Search among crystals of space group P1 for a target bulk modulus

Among 10 crystals of space group P1, a crystal with a bulk modulus of 153.86 GPa, within 5.00 GPa, is sought. Each bulk modulus comes from a PBE calculation in the unnamed code, done one candidate after another. The table below lists the volume per atom of each candidate, taken from earlier calculations.

```
candidate	volume per atom (Å³)
Y2Al2GaInN6	13.8
Li2CuWMoO8	11.3
ScAlGa6O12	11.1
SiGe4SnN8	11.9
SiGeSnO6	15.2
Al2In4As5P	26.8
Si3GeN4O2	12.7
Zn4SiGe3N8	12.0
NbVZnCdO7	14.6
Ga4Te5S	31.7
```

For crystals of space group P1, earlier results indicate that the bulk modulus is mostly lower where the volume per atom is larger, which informs the choice of candidate.

First, SiGe4SnN8 is calculated, giving 175.34 GPa.

Since the result is too high, NbVZnCdO7 is chosen for its larger volume per atom (14.6 Å³). It gives 77.32 GPa.

Drawing a straight line through the last two results points to a volume per atom of about 12.5 Å³. Si3GeN4O2, with 12.7 Å³, is nearest among those left and gives 116.77 GPa.

Too low. Next comes Zn4SiGe3N8, whose volume per atom is smaller at 12.0 Å³, and it gives 153.68 GPa.

At 153.68 GPa, Zn4SiGe3N8 meets the target. In total, four runs were made.